The question is at which biaxial strain in the (001) plane the band gap of SnO (Pmn2_1) reaches 1.745 eV, within 0.010 eV. This can be answered with calculations using r2SCAN+rVV10 in VASP. The set of settings is fixed at -2, -1, 0, +1 and +2 %, and runs outside that set are not possible.

A first run at 0 % comes out at 1.633 eV. The value is below the target. With only one point the direction is unknown, so I tried −1 % next, which gives 1.591 eV. Drawing a straight line through the last two points puts the target near +2.7 %. I used +2 %, the closest available setting, and got 1.748 eV. That is within tolerance of the target, so the search stops here.